The task is to find the biaxial strain in the (001) plane at which ZrSi2SnO8 (Immm) has a mean nearest-neighbour distance of 1.83 Å, within 0.01 Å. For this, calculations are made with CHGNet 0.3.0 in the chgnet package. It should be kept in mind that runs are possible at -4.5, -3, -1.5 and 0 % and at no other settings.

To begin with, a calculation is made at 0 %. It gives 1.85 Å.

So far the result is too high. It is known that stretching a crystal usually moves its atoms apart. Accordingly, -1.5 % is tried next, and 1.83 Å is obtained.

The target is therefore met within the tolerance, and the search ends here after two runs.